Screening of crystals of space group R-3c for a target band gap

Among 10 crystals of space group R-3c, the aim was to find one with a band gap of 4.028 eV within 0.300 eV. The band gap was calculated for one candidate at a time with HSE06 in the unnamed plane-wave code. Before the properties were calculated, each structure had been relaxed at the PBE level.

Known values of the mean atomic mass for all candidates were as follows.

| candidate | mean atomic mass (u) |
|---|---|
| LaMnO3 | 48 |
| Ga2O3 | 37 |
| Al2O3 | 20 |
| CoF3 | 29 |
| Co2O3 | 33 |
| AlBO3 | 17 |
| FeF3 | 28 |
| NbCuO3 | 41 |
| Sc2O3 | 28 |
| In2O3 | 56 |

For crystals of space group R-3c, previous results indicated that a higher mean atomic mass was mostly accompanied by a smaller band gap. This trend was used to choose the next candidate.

The initial candidate, NbCuO3, gave a band gap of 1.356 eV. The value was below the target. A crystal with a lower mean atomic mass, CoF3 at 29 u, was calculated next and yielded 0.000 eV. The result for CoF3 moved away from the target, against the rule of thumb, so the mean atomic mass did not determine the outcome by itself. The search continued. The next candidate, AlBO3, was chosen for its lower mean atomic mass of 17 u, because the previous value was too low. It gave 7.831 eV. The straight line through the previous two results reached the target at a mean atomic mass of about 23 u. Among those left, Al2O3 was nearest, at 20 u, and its result was 7.684 eV. The next candidate, FeF3, was chosen for its higher mean atomic mass of 28 u, because the previous value was too high. It gave 3.951 eV. This crystal met the requirement, and the search ended after five runs.